To locate the biaxial strain in the (0001) plane giving a mean nearest-neighbour distance of 2.246 Å (within 0.001 Å) for Zr4N3 (R3m), a series of LDA calculations was run in CP2K. The grid of settings comprised -1.6, -0.8, 0, +0.8 and +1.6 % only.

The first run, at +1.6 %, gave 2.253 Å. The run so far had given a value that was too high. The next setting, +0.8 %, was taken on the side indicated because stretching a crystal usually moves its atoms apart. It yielded 2.246 Å. The value was within the tolerance, and the search was complete after two runs.